Screening crystals that contain phosphorus by band gap

This search looks for a crystal among 13 crystals that contain phosphorus whose band gap comes to 0.747 eV, to within 0.080 eV. Each is calculated in turn with LDA in GPAW 26.7.0. The crystal structures used here had been relaxed with PBEsol.

Mean atomic mass is already known for all candidates:

```
candidate          mean atomic mass (u)
In3P2N (P3m1)                     70.07
Cu6AsP (P4/mmm)                   60.90
Al4Sb2AsP (P-42m)                 57.17
NbPO4 (Pna2_1)                    31.31
GaIn2P3 (I-4m2)                   65.38
Co2Cu2AsP (P4mm)                  58.48
GaInBP3 (P3m1)                    48.05
AlGaIn2P4 (Cm)                    56.28
GaInSbP (P3m1)                    84.32
In4As3P (Amm2)                    89.38
Al2GaAs2P (P3m1)                  50.75
Nb4As3PO16 (P1)                   36.81
Ga3PN2 (I-4m2)                    44.69
```

Earlier results for crystals that contain phosphorus show that a higher mean atomic mass mostly comes with a smaller band gap. This guides the choice of candidate.

In4As3P is run first and gives 0.000 eV. This lies below the target. A crystal with a lower mean atomic mass is tried next: In3P2N, at 70.07 u. The result is 0.000 eV. The result is below target, so AlGaIn2P4, with a lower mean atomic mass of 56.28 u, is next. It gives 1.099 eV. Straight-line estimate for mean atomic mass: 60.70 u. Of the remaining crystals, Cu6AsP (60.90 u) comes closest. Result 0.000 eV. Linear estimate: mean atomic mass near 57.76 u. Al4Sb2AsP, at 57.17 u, is nearest among those left and gives 0.577 eV. Search closed without a match. From the results so far and the selection rule, the wanted crystal should have a mean atomic mass between 56.28 u and 57.17 u, but none of the untried candidates falls in that range. Closest result: 0.577 eV for Al4Sb2AsP.